At what strain along [0001] under uniaxial stress does the density of Mg2Cd3Te5 (R3m) reach 5.018 g/cm³, within 0.004 g/cm³? We answer this with PBEsol calculations in VASP 6.6.1. We can carry out calculations at -2, -1, 0, +1 and +2 %, and at no other settings.

We started at +2 %, which gives 4.976 g/cm³. So far the result is too low, and stretching a crystal usually lowers its density. That points to +1 %, which gives 4.996 g/cm³.

The last two points, joined by a straight line, meet the target at about -0.1 %. We used 0 %, the nearest setting, which gives 5.017 g/cm³. This is close enough to 5.018 g/cm³, and the search ends after three runs.